We search 9 crystals of three elements for a transverse speed of sound of 2.2 km/s, within 0.1 km/s, calculating one candidate after another with PET-MAD-S 1.6 as implemented in UPET. Each candidate's mean nearest-neighbour distance has been calculated before, and the values are gathered here.

| candidate | structure | mean nearest-neighbour distance (Å) |
|---|---|---|
| Al5Sb3As2 | I-4m2 | 2.5779 |
| BaBeS4 | P2_1/c | 2.3117 |
| TiNb2Si2 | P4/mbm | 2.5183 |
| TaNbRe2 | P2/m | 2.7405 |
| TiSiC2 | P-4m2 | 1.9364 |
| Al4Rh3Ru | Im-3m | 2.5828 |
| In4SeS3 | Pm-3m | 2.8505 |
| HgCdSe2 | R3m | 2.6644 |
| TiWN2 | Pmm2 | 2.1491 |

Earlier results for crystals of three elements show that those with a larger mean nearest-neighbour distance mostly have a lower transverse speed of sound, which helps guide the choice here. Our first calculation, for Al4Rh3Ru, yields 3.8 km/s. With the result above the target, we try In4SeS3, whose mean nearest-neighbour distance of 2.8505 Å is larger. Its result is 2.0 km/s. A linear estimate through the two most recent results gives a mean nearest-neighbour distance of about 2.8208 Å. Of the candidates still available, TaNbRe2 lies nearest at 2.7405 Å, and its result is 2.2 km/s. This is the crystal we were looking for, so the search stops here.